For Cd2TeSe (P-4m2), the task is to tune the biaxial strain in the (110) plane until the density is 5.844 g/cm³, within 0.008 g/cm³. Each setting is calculated with PBEsol in VASP. The available settings are -3.6, -2.4, -1.2 and 0 %, and any answer must come from this list.

The search begins at -1.2 %, with a result of 5.796 g/cm³. Our current value was too low. Physics helps here: stretching a crystal usually lowers its density. That fixes the side of the next setting, -3.6 %, and the run there gave 5.901 g/cm³.

A straight line through the last two runs reaches the target at about -2.3 %. The nearest setting available is -2.4 %, and it gives 5.846 g/cm³. This lies close enough to the target value of 5.844 g/cm³, so no further runs are needed.

The runs described so far are summarised below, in the order in which we made them.

```
strain (%),density (g/cm³)
-1.2,5.796
-3.6,5.901
-2.4,5.846
```